The task is to find the pressure that brings the lattice parameter a of YAgO2 (P6_3/mmc) to 3.40 Å, within 0.01 Å, with CHGNet 0.3.0 calculations in the chgnet package. Calculations are available only at 0, 4, 8, 12 and 16 GPa.

The initial run at 0 GPa yields 3.55 Å. Since pressure usually shortens the lattice parameters and the present value is too high, 4 GPa is the natural next setting. It yields 3.49 Å. Since the last step fell short in the right direction, the next run goes on to 8 GPa and gives 3.45 Å. A straight line through the last two runs reaches the target at about 13.0 GPa. The nearest available setting, 12 GPa, gives 3.40 Å. The search thus ends after four runs, the target of 3.40 Å being met within the tolerance.